At which strain along [110] under uniaxial stress does the volume per atom of BaHfZn2 (P4/mmm) come to 22.28 Å³, within 0.03 Å³? Calculations with PBEsol in VASP 6.6.1 give the answer. Results can be looked up for the settings -2, -1, 0, +1 and +2 %, but not for any intermediate setting.

A first calculation at 0 % yields 22.57 Å³. At this point the result is too high. It is known that stretching a crystal usually gives it more volume. The search therefore continues with -2 %, and the value becomes 22.28 Å³. This meets the target within the tolerance. In total the search took two runs.